Candidates for a given formation energy among crystals that contain vanadium

The question addressed is which of 10 crystals that contain vanadium has a formation energy of -1.4643 eV/atom, within 0.1000 eV/atom. The formation energy is calculated one candidate at a time with LDA in VASP 6.6.1. The volume per atom of each candidate, as known from earlier calculations, is listed in the following table.

```
candidate  structure  volume per atom (Å³)
TaVC2           R-3m                  9.76
VPt2Si3       Pmc2_1                 13.92
Hf2NbVO8        Cmm2                 11.34
HfNbV2N4        P3m1                  9.54
Nb5VN6           P-6                 10.70
Ti2VCN2       I4/mmm                  8.95
V3Au           Pm-3n                 13.56
TaVSe5            Pm                 24.48
TaVCrC         P-3m1                 11.76
Hf3VO8          Amm2                 10.12
```

Earlier results for crystals that contain vanadium show that those with a larger volume per atom mostly have a higher formation energy. This trend is used to guide the choice of candidates.

A first calculation was made for TaVC2, giving -0.5609 eV/atom. Since the result was too high, Ti2VCN2 was chosen next for its smaller volume per atom of 8.95 Å³. A value of -1.6149 eV/atom was obtained. The value is too low. The search moves to a larger volume per atom. For HfNbV2N4, with 9.54 Å³, the result is -1.5445 eV/atom. This is the crystal that was looked for, and no further candidates are examined. In total, three runs were required.